Search among crystals that contain zinc for a given elastic constant C13

Target: an elastic constant C13 of 143.53 GPa, within 4.00 GPa, among 9 crystals that contain zinc. Each candidate is calculated in turn with MACE-MPA-0 in MACE. The candidates and their volume per atom, taken from earlier calculations:

\begin{tabular}{lrr}
\hline
candidate & structure & volume per atom (Å³) \\
\hline
Zn2GaNi3 & P4/mmm & 12.2 \\
MgZn2Cd2Te5 & R3m & 33.5 \\
MnZnAl9Mo & P-6m2 & 16.0 \\
Ti2ZnPd & P4/mmm & 15.7 \\
Ti2ZnPt & P4/mmm & 15.7 \\
MgZr2ZnO6 & R3 & 12.1 \\
ZnCo3Ni3Pd & P4mm & 11.9 \\
Ti2ZnNi & P4/mmm & 14.6 \\
EuZnTe2 & R-3m & 29.8 \\
\hline
\end{tabular}

The choice was guided by earlier results for crystals that contain zinc: where the volume per atom is larger, the elastic constant C13 is mostly lower.

First candidate: Ti2ZnPd. Result: 109.28 GPa. The result is too low, so a crystal with a smaller volume per atom is taken next: ZnCo3Ni3Pd, with 11.9 Å³. It gives 161.38 GPa. A straight line through the last two points meets the target at a volume per atom of about 13.2 Å³. Zn2GaNi3 is taken as nearest, at 12.2 Å³, and gives 141.52 GPa. The target of 143.53 GPa is met by this crystal. The search is complete after three runs.